Searching among crystals of space group C2/m that contain molybdenum for a target density

Here the question was which of 9 crystals of space group C2/m that contain molybdenum reaches a density of 9.49 g/cm³, to within 0.20 g/cm³. The candidates were done one after another with SevenNet-0 in SevenNet 0.13.0. The mean atomic mass of every candidate was known beforehand. Here it is:

```
candidate	mean atomic mass (u)
Mo6C5	57.8
Ta5MoC6	89.4
Nb2Mo3	94.7
Hf2V2WMo	123.1
NbRe2Mo	140.3
MoP2	52.6
Ti2V2WMo	79.6
NbMo3	95.2
Zr2V2WMo	94.0
```

The choice is guided by earlier results for crystals of space group C2/m that contain molybdenum: in those, a higher mean atomic mass mostly came with a higher density.

The first candidate is MoP2, and its density comes out at 5.95 g/cm³. The result is below the target. I therefore moved to a crystal with a higher mean atomic mass, namely Zr2V2WMo (94.0 u), which gives 8.85 g/cm³. The last two results, joined by a straight line, reach the target at a mean atomic mass near 103.1 u. NbMo3 is the nearest remaining candidate, at 95.2 u, and comes out at 9.61 g/cm³. This is close enough to the target of 9.49 g/cm³, so the search ends here, after three runs.